We search for the strain along [100] under uniaxial stress at which the volume per atom of W4Te7Se (Pm) reaches 25.150 Å³ within 0.020 Å³, using rev-vdW-DF2 calculations in VASP 6.6.1. The available settings are limited to 0, +0.8, +1.6 and +2.4 %.

We start at 0 % and obtain 24.895 Å³. The current value is too low. Since stretching a crystal usually gives it more volume, the next run uses +0.8 % and gives 25.018 Å³.

The last two runs define a straight line that meets the target at about +1.66 %. We therefore calculate at +1.6 %, the nearest option, which gives 25.143 Å³. This value is within the tolerance, which ends the search.

We summarize all of these runs in the table below, listed in the order in which they ran.

| strain (%) | volume per atom (Å³) |
|---|---|
| 0 | 24.895 |
| 0.8 | 25.018 |
| 1.6 | 25.143 |